The question here is which of 12 crystals that contain oxygen has a linear thermal expansion coefficient at 300 K of 14.3 ×10⁻⁶/K, within 0.5 ×10⁻⁶/K, where the linear thermal expansion coefficient at 300 K is calculated with PBEsol in Quantum ESPRESSO one candidate at a time. From previous calculations we already know the shear modulus of each candidate. These values are listed here.

\begin{tabular}{lrr}
\hline
candidate & structure & shear modulus (GPa) \\
\hline
Sr3CaO4 & Pm-3m & 63.2 \\
KTlO2 & R-3m & 33.7 \\
TiO2 & P2\_1/c & 102.6 \\
AlHO2 & Pmn2\_1 & 152.2 \\
AlPO4 & I-4 & 21.2 \\
RbLaO2 & R-3m & 36.7 \\
LiO & P6\_3/mmc & 53.1 \\
Sc3GaO & Pm-3m & 75.4 \\
YScP2O8 & I-4m2 & 70.6 \\
ScGa2Cu3O6 & C2/m & 53.5 \\
La2O3 & P-3m1 & 43.9 \\
ZrHfSi2O8 & I-4m2 & 105.4 \\
\hline
\end{tabular}

Among crystals that contain oxygen, a higher shear modulus has mostly gone together with a smaller linear thermal expansion coefficient at 300 K in earlier results. We use this to choose the next candidate.

The first candidate is ScGa2Cu3O6, and its linear thermal expansion coefficient at 300 K comes out as 5.3 ×10⁻⁶/K. Because the result is too low, we choose AlPO4 next, whose shear modulus of 21.2 GPa is lower. Its value is 14.0 ×10⁻⁶/K. This crystal therefore fulfils the search, which ends after two runs.